### Biaxial strain in the (001) plane required for a given minimum direct gap of Na6AsPSe8 (P-4)

The biaxial strain in the (001) plane is sought at which Na6AsPSe8 (P-4) has a minimum direct gap of 1.492 eV, with a tolerance of 0.005 eV. Calculations with mBJ in VASP decide the question. All calculations use structures previously relaxed with PBEsol. The set of permitted settings is restricted to -1.5, -0.75, 0, +0.75 and +1.5 %.

A first calculation at 0 % returns 1.481 eV. Result below target, direction unknown. Second run at +1.5 %: 1.511 eV. Assuming a straight line through the last two results, the target lies near +0.55 %. The run is made at the closest available setting, +0.75 %, and gives 1.495 eV. The result lies within the tolerance, so the search ends here.